The aim is to find, among 14 films with (100) faces, one with a work function of 3.488 eV (tolerance 0.080 eV). Candidates are calculated one by one using r2SCAN+SOC in the unnamed code. The table below lists the mean nearest-neighbour distance of each candidate, taken from earlier calculations.

```
candidate      crystal structure                    film  mean nearest-neighbour distance (Å)
CuAuSn(100)               I4/mmm                   4.1 Å                                 2.59
TiMo8(100)                I4/mmm                   9.4 Å                                 2.61
Ta8W(100)                 I4/mmm                  19.6 Å                                 2.78
Ir2SO3(100)                    –   9 Å, S at the surface                                 2.00
YScSb(100)                P4/nmm                   6.4 Å                                 3.06
LaMg2Zn2(100)             I4/mmm                   8.6 Å                                 2.73
Ir2SeO3(100)                   –  9 Å, Se at the surface                                 2.02
Cu2AgSn(100)                   –  7 Å, Cu at the surface                                 2.64
IrO2(100)                      –   9 Å, O at the surface                                 1.95
BaAg2Ge2(100)             I4/mmm                   6.8 Å                                 2.73
RuSn2(100)                I4/mcm                   9.5 Å                                 2.67
ZnGaCuIr(100)              I-4m2                   7.6 Å                                 2.51
YCu2Si2(100)              I4/mmm                   7.9 Å                                 2.46
VRh8(100)                 I4/mmm                   8.0 Å                                 2.57
```

Earlier work on films with (100) faces suggests that their mean nearest-neighbour distances and work functions mostly move in opposite directions, a larger mean nearest-neighbour distance going with a smaller work function. That guided the selection here. First candidate: BaAg2Ge2(100), 3.648 eV. As the result exceeds the target, the next candidate has a larger mean nearest-neighbour distance. Ta8W(100) (2.78 Å) yields 3.809 eV. Against expectation, Ta8W(100) took the result away from the target. Clearly more than mean nearest-neighbour distance is involved. The search proceeds with the remaining candidates. With the result too high, the next choice is YScSb(100), which has a larger mean nearest-neighbour distance (3.06 Å). The calculation gives 3.508 eV. This crystal is therefore the one sought, and the search ends here.